The biaxial strain in the (010) plane is varied for ZrHf4Ti3O4 (Cm). The aim is a mean nearest-neighbour distance of 2.2071 Å, with a tolerance of 0.0020 Å. MACE computes each run with MACE-MPA-0. We can run the calculation at -1.6, -0.8, 0, +0.8 and +1.6 %, and at no other setting.

At −1.6 %, the first run yields 2.1762 Å. The value so far is too low. We know that stretching a crystal usually moves its atoms apart. The next setting is therefore 0 %. It gives 2.2071 Å. The target of 2.2071 Å is met within the tolerance. The search stops here.